### Screening crystals that contain lead for a given effective electron mass

Using VASP with r2SCAN+rVV10, the effective electron mass is calculated for candidates from 8 crystals that contain lead, one at a time, until one reaches 5.2 mₑ within 0.1 mₑ. Prior to these calculations, all structures had been relaxed using PBE. The candidates and their band gap, as obtained in earlier calculations, are tabulated below.

| candidate | band gap (eV) |
|---|---|
| Sc2ZrPbO6 (Pmn2_1) | 3.45 |
| CdPbTe2 (P3m1) | 1.01 |
| TiSnPb2O6 (Amm2) | 2.13 |
| CdPbSe2 (P3m1) | 1.18 |
| ZnPbS2 (R-3m) | 0.44 |
| TiSnPb2O6 (Fm-3m) | 2.98 |
| SnPb4SeS4 (I4mm) | 0.49 |
| CdPb3Te3S (Pmm2) | 0.57 |

Previous results show a tendency, within crystals that contain lead, for a larger band gap to go with a larger effective electron mass. This informs the order in which candidates are examined. SnPb4SeS4 is taken first, and its effective electron mass is 0.2 mₑ. The value falls short of the target, so the next candidate should have a larger band gap. Sc2ZrPbO6, at 3.45 eV, gives 5.2 mₑ. This crystal is therefore the one being looked for.